### Finding the biaxial strain in the (001) plane that gives MnCrB8 (C2/m) the right density

The aim here is to find the biaxial strain in the (001) plane at which the density of MnCrB8 (C2/m) reaches 4.412 g/cm³, within 0.006 g/cm³. Calculations with PBEsol in GPAW 26.7.0 provide the answer. Runs are available at 0, +0.5, +1 and +1.5 % and at no other settings.

To begin with, a run at +1 % gives 4.361 g/cm³. So far the result is too low. Physics offers a guide here: stretching a crystal usually lowers its density. Following that hint, the next run uses 0 % and yields 4.425 g/cm³. The target lies between the results at 0 % and +1 %, so the next run is made at +0.5 %, which falls between the two. It gives 4.393 g/cm³. The search closes without a match. The target of 4.412 g/cm³ lies between the results for 0 % and +0.5 %, two adjacent settings, but both miss by more than the tolerance allows. Of the pair, 0 % comes nearest with 4.425 g/cm³. Interpolating linearly between them puts the target at about +0.20 %.